Goal: a band gap of 1.87 eV, within 0.09 eV, among 15 crystals that contain sulfur. Method: HSE06@PBE in GPAW 26.7.0, applied to one candidate after another. Before these calculations, all structures had been relaxed with PBEsol.

The table gives the known mean atomic mass of each candidate:

```
candidate          mean atomic mass (u)
Zn3SeS2 (I-4m2)                    56.5
Li3NbTeS3 (R3m)                    42.2
Cd4HgS5 (P6_3mc)                   81.1
MgCdSeS (Pmm2)                     61.9
Zn6Cd2TeSeS6 (Pm)                  63.5
Na2Li2SeS (R3m)                    28.5
Zn2Pb2SeS3 (P3m1)                  90.0
MgZn2CdS4 (Cm)                     49.5
B2CS (R3m)                         16.4
PtSn3S8 (R-3m)                     67.3
Au6SbAsS6 (R3)                    112.2
Mg7CdTe2S6 (P3m1)                  45.6
Zn3CdTeS3 (P3m1)                   66.5
Cd3Te2S (Imm2)                    104.1
AgSbS2 (R-3)                       73.4
```

The trend holds within crystals that contain sulfur. Earlier results link a higher mean atomic mass to a smaller band gap in most cases. So the mean atomic mass guides the choice. Starting with Cd3Te2S, we obtain 1.29 eV. The result is too low. Zn2Pb2SeS3 has a lower mean atomic mass, namely 90.0 u. It comes out at 1.53 eV. The linear estimate from the last two results is a mean atomic mass of about 70.0 u. Among the remaining candidates, PtSn3S8 is nearest, with 67.3 u. The result is 1.79 eV. The target was 1.87 eV. This crystal meets it, so the search stops here.